Task: pick out, from 9 crystals of space group R3, one with an electronic permittivity of 3.80 (within 0.09). The electronic permittivity comes from PBEsol runs in the unnamed plane-wave code, one crystal per run. Earlier calculations give the band gap of each candidate. They are listed below.

| candidate | band gap (eV) |
|---|---|
| Zn4SiGe3O12 | 2.057 |
| MgHfAl2O6 | 5.125 |
| SiBPN4 | 4.115 |
| AlGa5N6 | 2.233 |
| Mg2HfTiO6 | 3.831 |
| La2MgHfO6 | 4.346 |
| Si13Sn | 0.474 |
| LiTaNbAgO6 | 2.117 |
| KLiNb2O6 | 2.734 |

Among crystals of space group R3, a larger band gap mostly goes with a lower electronic permittivity. We use this to choose the next candidate. Start with AlGa5N6. The calculated electronic permittivity is 5.63. This is above the target. Next comes KLiNb2O6, whose band gap is larger: 2.734 eV. It gives 5.24. Drawing a straight line through the last two results suggests a band gap of about 4.584 eV. Next is La2MgHfO6, which comes nearest with 4.346 eV. It returns 4.77. Too high. The next candidate should have a larger band gap. We take MgHfAl2O6 (5.125 eV), which gives 3.81. The search ends here. This crystal is the one.